**Finding the biaxial strain in the (001) plane that gives VCo2MoSi2 (Pmn2_1) a set density**

Question: at which biaxial strain in the (001) plane does the density of VCo2MoSi2 (Pmn2_1) reach 7.55 g/cm³, within 0.01 g/cm³? Answered with PBEsol calculations in VASP 6.6.1. Runs are limited to -1.5, -0.75, 0, +0.75 and +1.5 %.

The first run, at 0 %, gives 7.41 g/cm³. So far the result is too low. Because stretching a crystal usually lowers its density, the search moves to -0.75 %. The result there is 7.48 g/cm³. On a straight line through the last two runs, the target falls at about -1.50 %. The run at -1.5 %, closest to that, gives 7.55 g/cm³. That lies close enough to the target of 7.55 g/cm³, and the search stops here after three runs.